### SnPbTeSe (P4/mmm): setting density by biaxial strain in the (001) plane

At which biaxial strain in the (001) plane does SnPbTeSe (P4/mmm) reach a density of 6.61 g/cm³, within 0.04 g/cm³? Runs with MACE-MPA-0 in MACE 0.3.16 answer this. Only -3, -1.5, 0, +1.5 and +3 % are open for calculation.

At -3 % the result is 7.32 g/cm³.

Current result: too high. Because stretching a crystal usually lowers its density, -1.5 % is the setting to try next. The run gives 7.13 g/cm³.

Drawing a line through the last two results gives about +2.6 %. At +3 % the result is 6.60 g/cm³.

This result is close enough to 6.61 g/cm³, and the search ends.